### Dependence of the lattice parameter a of AlB2PN2 (P-6m2) on the pressure

This section determines the pressure that brings the lattice parameter a of AlB2PN2 (P-6m2) to 2.9700 Å, to within 0.0005 Å, using LDA as implemented in VASP 6.6.1. Calculations are available only at the settings 0, 1, 2 and 3 GPa.

At 0 GPa, the first calculation yields 2.9739 Å.
The value so far is too high. Since pressure usually shortens the lattice parameters, the next run used 2 GPa, which gave 2.9665 Å.
A straight line through the last two runs reaches the target at about 1.1 GPa. The nearest available setting is 1 GPa, which gives 2.9701 Å.
That result is within the tolerance, and the search is complete after three runs.